### A target elastic constant C33 sought within crystals of the NiAs type

Which of 13 crystals of the NiAs type has an elastic constant C33 of 467 GPa, to within 10 GPa? Candidates are calculated one after another with MACE-MPA-0 in MACE. Previous calculations give the following values of the mean nearest-neighbour distance for the candidates.

| candidate | mean nearest-neighbour distance (Å) |
|---|---|
| PdS | 2.56 |
| NiTe | 2.68 |
| PdSb | 2.79 |
| NiSb | 2.61 |
| CoRu | 2.58 |
| MgTe | 2.99 |
| NiSe | 2.51 |
| NiS | 2.38 |
| NbSe | 2.64 |
| SmGd | 3.58 |
| PtSb | 2.79 |
| NbCu | 2.50 |
| ZrN | 2.31 |

Among crystals of the NiAs type, earlier results indicate that a larger mean nearest-neighbour distance mostly goes with a lower elastic constant C33. The choice of candidates follows this trend. PdSb is taken as the starting candidate, and its elastic constant C33 is found to be 156 GPa. This lies below the target. With its smaller mean nearest-neighbour distance of 2.31 Å, ZrN is calculated next and gives 474 GPa. This crystal therefore meets the target of 467 GPa within the tolerance and is the one sought.